## Films with (0001) faces: finding a match for a target work function

Goal: find, among 10 films with (0001) faces, a crystal with a work function of 4.43 eV, within 0.05 eV. We run PBE in GPAW on one candidate at a time. For each candidate, the mean nearest-neighbour distance is already known from earlier calculations, as shown in the table.

\begin{tabular}{lrrr}
\hline
candidate & crystal structure & film & mean nearest-neighbour distance (Å) \\
\hline
Ag3Au2(0001) & – & 12 Å, Au at the surface & 2.9167 \\
Pb(0001) & – & 15 Å, Pb at the surface & 3.4726 \\
Ru(0001) & hcp & 8.5 Å & 2.5966 \\
Rb(0001) & – & 8 Å, Rb at the surface & 4.6749 \\
Nb3Te4(0001) & P6\_3/m & 3.7 Å & 2.7353 \\
MnFe2(0001) & CdI2 type & 4.9 Å & 2.2701 \\
WPb2(0001) & P6\_222 & 7.6 Å & 2.9062 \\
Zr(0001) & hcp & 7.8 Å & 3.1101 \\
ScHf3(0001) & P6\_3/mmc & 5.0 Å & 2.9249 \\
ScCd3(0001) & – & 7 Å, Cd at the surface & 3.0824 \\
\hline
\end{tabular}

So to pick the next candidate, we lean on what earlier results show for films with (0001) faces: those with a larger mean nearest-neighbour distance mostly have a smaller work function. Starting with Rb(0001), the result is 2.28 eV. This is too low. A crystal with a smaller mean nearest-neighbour distance is next. This is Nb3Te4(0001), with a mean nearest-neighbour distance of 2.7353 Å. It gives 4.27 eV. A straight line through the last two results puts the target at a mean nearest-neighbour distance of about 2.5794 Å. The closest remaining candidate is Ru(0001), at 2.5966 Å, and it gives 4.99 eV. If you put the results so far next to the rule that guided the search, the window for mean nearest-neighbour distance is 2.5966 Å to 2.7353 Å. That's where the crystal we're after should be. The trouble is that none of the remaining candidates lands there. Our nearest result is for Nb3Te4(0001): 4.27 eV.